**A search among crystals that contain niobium for a chosen band gap**

Among 9 crystals that contain niobium, we look for a band gap of 6.47 eV, within 0.20 eV. Calculations with DD-RSH-CAM in the unnamed code test the candidates one after another. Before these calculations, the crystal structures had been relaxed with another method, r2SCAN. We already have the mean atomic mass for all candidates:

```
candidate,structure,mean atomic mass (u)
NbGaF6,R-3,35
Ba2SrCaNb2O9,P-3m1,49
NbAlO4,C2/m,31
NbInO4,C2/m,45
NbGaBr6,R-3,80
BaSrCa2Nb2O9,P-3m1,42
NbGaO4,C2/m,38
SrCa3Nb2O9,P-3m1,36
NbGaCl6,R-3,47
```

We can use a trend here. Earlier results for crystals that contain niobium show that the band gap is mostly smaller where the mean atomic mass is higher. This points to the next candidate.

We start with Ba2SrCaNb2O9. The result is 5.75 eV. Below target, so the search turns to a lower mean atomic mass. NbInO4 has 45 u and gives 6.48 eV. This is within the tolerance. It is the crystal we were looking for.